Searching crystals that contain indium for a target formation energy

The aim is to find, among 11 crystals that contain indium, a crystal whose formation energy is −1.643 eV/atom within 0.060 eV/atom. We use LDA in Quantum ESPRESSO 7.5 and calculate one candidate at a time.

We already know the mean atomic mass of all candidates. It is listed here.

| candidate | structure | mean atomic mass (u) |
|---|---|---|
| Ga7InAs8 | P3m1 | 75.14 |
| GaInCd3GeO8 | Cm | 51.60 |
| InSb | wurtzite | 118.29 |
| AlIn2As2P | I-4m2 | 72.91 |
| Ga5InN6 | P-3m1 | 45.62 |
| InAsO4 | Cmcm | 42.29 |
| Al4InPN6 | P3m1 | 28.15 |
| InAuO | Cmme | 109.26 |
| NaInW2O8 | P2/c | 52.79 |
| In2Cu2Se3S | C2 | 78.21 |
| GaIn4P5 | Cm | 68.39 |

Earlier work on crystals that contain indium shows that their formation energies mostly grow with their mean atomic masses, so the mean atomic mass of a candidate is a fair guide to its formation energy.

Our first choice is In2Cu2Se3S, with a result of −0.447 eV/atom.

Since the value is too high, we move to InAsO4, which has a lower mean atomic mass (42.29 u). The result is −1.678 eV/atom.

This crystal meets the target of −1.643 eV/atom, so the search stops after two runs.